**Searching crystals of space group P3m1 for a wanted transverse speed of sound**

The question was which of 13 crystals of space group P3m1 had a transverse speed of sound of 3.38 km/s, within 0.10 km/s. We calculated the transverse speed of sound one candidate at a time, with PET-MAD-S 1.6 in UPET. The table below lists the known mean atomic mass of each candidate.

```
candidate    mean atomic mass (u)
Ta3WC2                        125
ScAl2GaN4                      28
Si3Sn                          51
Y3Sc2InN6                      46
GaAlAs2                        62
Al3Cu4Ag3                      66
Al2InAsP2                      51
Pb2SeS                        131
AlCuAg                         66
Al3Ga3Sb5P                     77
InAuSe2                       117
AlBSbP                         48
Al3GaSb2As2                    68
```

For crystals of space group P3m1, earlier data linked mean atomic mass and transverse speed of sound. A higher mean atomic mass mostly came with a lower transverse speed of sound. That guided which candidate we tried. First came Al3GaSb2As2. Its transverse speed of sound was 2.75 km/s. This was too low. We picked Y3Sc2InN6, with a lower mean atomic mass of 46 u. The result was 4.42 km/s. A straight line through the last two results put the target at a mean atomic mass of about 60 u. Of the crystals left, GaAlAs2 came nearest, with 62 u. It gave 2.99 km/s. The value fell short, so we moved to a lower mean atomic mass. AlBSbP, at 48 u, gave 3.71 km/s. The result was above the target. We chose Si3Sn, whose mean atomic mass was higher at 51 u. It gave 3.37 km/s. This was the one. It met the target of 3.38 km/s, and the search ended after five runs.